Target: a density of 5.86 g/cm³ for NaLiTaNbO6 (R3), tolerance 0.01 g/cm³. Variable: biaxial strain in the (0001) plane. Calculations: vdW-DF-cx in SIESTA 5.4.2. The set of permitted settings is -0.75, 0, +0.75 and +1.5 %. Runs outside this set are not possible.

Run 1 at 0 %: 5.80 g/cm³. Status: too low. Because stretching a crystal usually lowers its density, the search moves to -0.75 %, which yields 5.86 g/cm³. This is within tolerance of the target, and the search ends.